This search looked for a crystal among 11 crystals of three elements whose maximum atomic spin moment was 7.09 μB to within 0.20 μB. Each candidate was calculated separately with PBE+U in VASP 6.6.1.

Earlier calculations had already given volume per atom for every candidate. These values are listed below.

| candidate | volume per atom (Å³) |
|---|---|
| NaMn2O3 (R-3m) | 15.19 |
| Ca4Ni2O7 (Cmce) | 12.40 |
| Ni5AgF12 (Cmmm) | 12.06 |
| Cs5Fe3O6 (I-42d) | 24.09 |
| Gd2Pd2Bi (P4/mbm) | 23.79 |
| GdMo4Si2 (P4_2/mnm) | 17.15 |
| Eu2Ga5Ru3 (Ibam) | 19.24 |
| Sr2Fe2F9 (P2_1) | 14.67 |
| EuAgHg (Pnma) | 27.15 |
| MnSi2O5 (C2/c) | 10.08 |
| Sr3MnO5 (I4/mcm) | 15.31 |

Earlier results for crystals of three elements showed that those with a larger volume per atom mostly had a larger maximum atomic spin moment. This guided the choice of candidates. The first calculation, for MnSi2O5, gave 4.64 μB. The value was too low. The search moved to a larger volume per atom with GdMo4Si2 (17.15 Å³), which gave 6.91 μB. This crystal met the tolerance, and the search ended with it. In total, two runs were made.